**Finding the biaxial strain in the (001) plane that gives CdAs2 (I4_122) the wanted volume per atom**

For CdAs2 (I4_122), the volume per atom should come to 24.98 Å³, within 0.06 Å³, and the task is to find the biaxial strain in the (001) plane that does this. Calculations are made with PBEsol in GPAW. The setup allows runs at 0, +1, +2 and +3 %, with no settings in between or beyond these.

The first run, at 0 %, gives 24.51 Å³. The value so far is too low. Since stretching a crystal usually gives it more volume, the next run moves to +2 %, which gives 25.11 Å³.

Between 0 % and +2 % the value passes the target, so +1 % is next. It gives 24.81 Å³. The search ends without a match. The target of 24.98 Å³ lies between the results of +1 % and +2 %, which are neighbours among the available settings, yet both fall outside the tolerance. +2 % comes closest, at 25.11 Å³. Interpolating linearly between the two gives about +1.6 % for the target.